**Search over biaxial strain in the (0001) plane for a target strain normal to the plane in MgCO3 (R-3c)**

We want to know the biaxial strain in the (0001) plane at which MgCO3 (R-3c) has a strain normal to the plane of -1.2 %, to within 0.1 %. The runs below were done with PBEsol in VASP 6.6.1. Calculations are available only at the following settings: -1.5, -0.75, +0.75 and +1.5 %.

The first run, at -0.75 %, gives 0.6 %. Given that the value is too high and that a crystal that is stretched in a plane usually gets thinner across it, the appropriate next setting is +1.5 %. It yields -1.2 %. With this result the target of -1.2 % is met, and the search ends.